**Crystals that contain scandium: search by effective electron mass**

Among 11 crystals that contain scandium, one with an effective electron mass of 0.30 mₑ (tolerance 0.02 mₑ) is wanted. Candidates are calculated singly with r2SCAN in VASP. Before these calculations, all structures had been relaxed with PBE.

The table lists the band gap of each candidate, taken from earlier calculations.

| candidate | band gap (eV) |
|---|---|
| Sc2AlN3 (I-4m2) | 2.5 |
| YScSi2O7 (C2) | 5.2 |
| YSc2In2N5 (Imm2) | 1.4 |
| Sc4GaN5 (C2/m) | 0.8 |
| Sc4InN5 (C2/m) | 1.1 |
| LaScAs2O8 (I-4m2) | 3.9 |
| ScAlIn2O6 (R3) | 3.3 |
| ScAlIn2N4 (Pmmm) | 1.3 |
| ScBiSeO2 (Cmcm) | 1.3 |
| Sc4AlN5 (C2/m) | 0.6 |
| ScInN2 (P4/nmm) | 0.9 |

Previous results for crystals that contain scandium show band gap and effective electron mass rising together in most cases, with a larger band gap usually paired with a larger effective electron mass. This guides the selection. Starting with Sc4GaN5, we obtain an effective electron mass of 0.34 mₑ. The result is above the target. We move to a smaller band gap and try Sc4AlN5 (0.6 eV), which gives 0.30 mₑ. With this result, the sought crystal is found and the search is complete.